**Candidates with a given transverse speed of sound from crystals of three elements**

Using MACE-MPA-0 in MACE, the transverse speed of sound is calculated candidate by candidate until one of the 8 crystals of three elements comes within 0.1 km/s of 4.0 km/s.

The table below lists the volume per atom of each candidate, taken from earlier calculations.

| candidate | volume per atom (Å³) |
|---|---|
| TaNb3N4 (Cm) | 10.978 |
| TaNbAs4 (P2/m) | 18.147 |
| NiRhRu2 (P3m1) | 13.309 |
| TiAlNi2 (Heusler) | 12.710 |
| Zr3TaSi4 (Pm) | 16.990 |
| Na3LiI4 (P-43m) | 42.764 |
| NiPd3Ge4 (Cc) | 15.825 |
| Co3CuTe4 (P2/m) | 18.694 |

Among crystals of three elements, a larger volume per atom has mostly gone with a lower transverse speed of sound in earlier results, and the search uses this as a guide.

Starting with NiPd3Ge4, the calculation gives 2.1 km/s.

Too low. The search turns to TaNb3N4, whose volume per atom of 10.978 Å³ is smaller, and finds 4.0 km/s.

With this result, the search has found its crystal.